The search covers 10 films that contain lead. The goal is an electron affinity of 4.06 eV within 0.05 eV, calculated for each candidate in turn with LDA in Quantum ESPRESSO. A separate PBEsol relaxation fixed the crystal structures before this step.

Previous calculations supply the band gap of all candidates, listed below.

\begin{tabular}{lrrr}
\hline
candidate & crystal structure & film & band gap (eV) \\
\hline
BaSn2PbS4(010) & – & 12 Å, Pb at the surface & 1.68 \\
Pb3TeSeS(110) & I4mm & 9.3 Å & 0.62 \\
PbF2(111) & fluorite & 13.6 Å & 4.13 \\
ZnPbS2(010) & Cm & 3.7 Å & 2.44 \\
CdPbTe2(11-20) & R-3m & 8.8 Å & 0.44 \\
PbS(001) & rock salt & 14.8 Å & 0.65 \\
Pb2TeS(11-20) & P3m1 & 8.6 Å & 0.57 \\
PbTe(001) & – & 10 Å, Pb at the surface & 0.70 \\
RuPbO4(100) & P-42\_1m & 4.7 Å & 0.24 \\
Sn2PbTe3(001) & – & 10 Å, Sn at the surface & 0.30 \\
\hline
\end{tabular}

Among films that contain lead, those with a larger band gap mostly have a smaller electron affinity in earlier results, and this guides our choice.

First you compute Sn2PbTe3(001) and get 4.25 eV. That is too high, so the next candidate has a larger band gap: Pb3TeSeS(110), with 0.62 eV. It gives 4.04 eV. The value is close enough to 4.06 eV, so this crystal is the answer.